**Finding the thickness of a film with (110) faces that gives AlN (zinc blende) a chosen electron affinity**

For AlN (zinc blende), we want the thickness of a film with (110) faces that gives an electron affinity of 3.26 eV within 0.02 eV. Calculations with PBE in VASP 6.6.1 settle this. We can run the calculations at 4.7, 6.2, 7.8 and 9.3 Å, and at no other settings.

At 9.3 Å, the first result is 3.08 eV. Starting from an extreme setting gave a value that is too low. That leaves settings on one side only, and the next run, with 6.2 Å, gives 3.27 eV. That is close enough to the target of 3.26 eV, and the search stops.